At which biaxial strain in the (110) plane does the density of GaSb (zinc blende) reach 5.459 g/cm³, within 0.009 g/cm³? We answer this with PET-OMat-S+D3(BJ) calculations in UPET 0.3.1. Calculations are available only at -0.75, 0, +0.75 and +1.5 %.

We start at 0 % and obtain 5.523 g/cm³. +0.75 % is chosen next because the value is too high and stretching a crystal usually lowers its density. This run gives 5.463 g/cm³. The search is complete after two runs, since this value matches the target within the tolerance.